The aim of this search is to find the biaxial strain in its plane at which the minimum direct gap of MoTeSe (single layer) reaches 1.38 eV, within 0.01 eV. The question is answered with r2SCAN calculations in GPAW 26.7.0. All structures entering these calculations had previously been relaxed with PBEsol. It should be kept in mind that the runs are restricted to the settings 0, +1, +2 and +3 %.

The initial run is made at 0 % and gives 1.48 eV. With the first run at an extreme setting and its value too high, all remaining choices lay on one side. Of these, +1 % was taken next. Its result was 1.38 eV. This is close enough to the target to end the search, which took two runs in total.